We look for the biaxial strain in the (001) plane at which La2Ti2O7 (Cmc2_1) has a minimum direct gap of 3.20 eV, within 0.03 eV, and run r2SCAN calculations in VASP to find it. Only 0, +1, +2 and +3 % are available as settings for the runs.

Starting at 0 %, we obtain 3.45 eV. We begin at the edge of the range and get a value that is too high. This leaves one direction open, so we continue with +1 % and obtain 3.29 eV.

From the last two runs, a linear estimate gives about +1.6 %. The nearest setting we can use is +2 %, and it gives 3.14 eV. No setting reaches 3.20 eV within the tolerance. The target lies between the results for +1 % and +2 %, but neither comes close enough. The closest is +2 %, with 3.14 eV. A straight line between the two results reaches 3.20 eV at about +1.6 %.